Which of 16 crystals that contain germanium has an elastic constant C11 of 60 GPa? A deviation of up to 10 GPa is accepted. The elastic constant C11 is computed with PET-OMat-S in UPET, for one crystal after another. The following table lists the mean nearest-neighbour distance of each candidate. These values come from earlier calculations.

```
candidate           mean nearest-neighbour distance (Å)
SiGe (zinc blende)                                2.425
SiGeSn3 (R3m)                                     2.632
Si2GeC3 (I-4m2)                                   1.914
MnInGe (P4/nmm)                                   2.626
Ni6SiGe2 (P-6)                                    2.362
SiGeSn2Pb2 (P3m1)                                 2.741
YCo6Ge6 (P6/mmm)                                  2.465
GeSnC12 (R3m)                                     1.620
MnNiAgGe (F-43m)                                  2.662
CaCuGeSe3 (P-6)                                   2.569
Si3Ge3PbC (R3m)                                   2.199
WSiGe (I4mm)                                      2.650
NbW2Si3Ge3 (I4mm)                                 2.671
Si3GeC4 (P3m1)                                    1.904
Ti4Co7Si3Ge3 (R3m)                                2.401
Pd4Si3Ge (R3)                                     2.581
```

Earlier results cover crystals that contain germanium. They show that a larger mean nearest-neighbour distance mostly comes with a lower elastic constant C11. The workflow uses this to pick candidates.

The first calculation is for SiGe. The elastic constant C11 is 125 GPa. The value exceeds the target. A crystal with a larger mean nearest-neighbour distance is chosen next: CaCuGeSe3, at 2.569 Å. It gives 89 GPa. A straight line through the last two results puts the target at a mean nearest-neighbour distance of about 2.685 Å. Among the remaining candidates, NbW2Si3Ge3 comes nearest, at 2.671 Å. It gives 291 GPa. The result for NbW2Si3Ge3 does not follow the rule of thumb. It lies further from the target. Other factors besides the mean nearest-neighbour distance matter. Since the value is too high, the next crystal needs a larger mean nearest-neighbour distance. SiGeSn2Pb2 has a mean nearest-neighbour distance of 2.741 Å. Its calculated value is 59 GPa. The target of 60 GPa is met by this crystal. The search stops after four runs.